# Finding the strain along [010] under uniaxial stress that gives Mg5Zn2O7 (C2/m) the desired maximum zone-centre phonon frequency without LO shift

The aim here is to find the strain along [010] under uniaxial stress at which the maximum zone-centre phonon frequency without LO shift of Mg5Zn2O7 (C2/m) reaches 599.8 cm⁻¹ within 0.6 cm⁻¹, using r2SCAN calculations in the unnamed plane-wave code. Runs are available at 0, +1.5, +3 and +4.5 % and at no other settings, which means the setting in question can only be one of these.

The first run, at +1.5 %, gives 595.0 cm⁻¹. The result falls short of the target, and a second point is needed to tell which way to move. At +4.5 %, the value is 601.8 cm⁻¹.

Drawing a straight line through the two most recent points puts the target at roughly +3.6 %, and the run at +3 %, the nearest available setting, yields 598.6 cm⁻¹. The settings +3 % and +4.5 % sit next to each other and their results enclose 599.8 cm⁻¹, but both fall outside the tolerance. Of the two, +3 % comes closest, at 598.6 cm⁻¹. A straight line drawn between the results meets the target at roughly +3.6 %.